At what share of Co replaced by Pd does the mean nearest-neighbour distance of Co (hcp) reach 2.62 Å, within 0.03 Å? Calculations with SevenNet-0 in SevenNet 0.13.0 were used to find out. Calculations are available only at the following settings: 0, 37.5, 50, 75 and 100 %.

The first run, at 50 %, gives 2.57 Å. That is too low, and one run alone does not show which way to move, so a second run was made at 100 %. It gives 2.80 Å. The results at 50 % and 100 % fall on either side of the target. A run at 75 %, in between, gives 2.70 Å. Neither 50 % nor 75 % gives a result within the tolerance, although these two neighbours enclose the target of 2.62 Å. A straight line between their results reaches the target near 60 %. The best available setting is 50 %, which gives 2.57 Å.